**Screening crystals of three elements for a given volume per atom**

Which of 11 crystals of three elements has a volume per atom of 28.684 Å³, within 0.500 Å³? We answer this by calculating the volume per atom of one candidate after another with LDA in CP2K.

The mean atomic mass, known beforehand for all candidates, is given in the table below.

| candidate | structure | mean atomic mass (u) |
|---|---|---|
| Ge7TeSe6 | C2/m | 79.27 |
| NaBiO2 | P6_3/mmc | 65.99 |
| MoSeS | C2/m | 68.99 |
| La3AlC | Pm-3m | 91.14 |
| Si2GeSn | P-4m2 | 61.88 |
| Al4GaAs5 | R3m | 55.23 |
| GaIn4Sb5 | Imm2 | 113.78 |
| InCuI4 | P2/m | 114.33 |
| GePbAs2 | R3m | 107.42 |
| Bi2SbS3 | P3m1 | 105.98 |
| InAgS2 | P3m1 | 71.70 |

Earlier results for crystals of three elements show that those with a higher mean atomic mass mostly have a larger volume per atom. This guides the choice of candidates.

The calculation begins with Bi2SbS3 and yields 25.140 Å³.

To raise the result, we select InCuI4, with a higher mean atomic mass of 114.33 u. Its value is 31.405 Å³.

From the last two results, a linear estimate suggests a mean atomic mass of about 110.70 u. Among the remaining crystals, GaIn4Sb5 (113.78 u) is closest, and its value is 32.504 Å³.

The result for GaIn4Sb5 does not follow the expected trend and moves away from the target. The mean atomic mass is therefore not the sole influence, and further candidates are calculated. To lower the result, we select GePbAs2, with a lower mean atomic mass of 107.42 u. Its value is 28.719 Å³.

It is the crystal that was looked for, and the search ends here.